So here's the problem: for Ge3SnSe2S2 (Pm), what biaxial strain in the (001) plane gives a minimum direct gap of 0.942 eV, to within 0.004 eV? We'll work it out with LDA calculations in GPAW. One thing to keep in mind: the structures were relaxed beforehand with a different method, rev-vdW-DF2. Runs exist for -1.6, -0.8, 0, +0.8 and +1.6 %. Those are the only settings we can pick from.

So first we try 0 %. That gives 0.931 eV. That's under the target, and a single run doesn't show the direction. So we try +1.6 %, and that gives 0.954 eV. If we draw a straight line through the last two runs, it reaches the target at about +0.77 %. The nearest setting we can use is +0.8 %, and that gives 0.940 eV. This result is within the tolerance, which ends the search.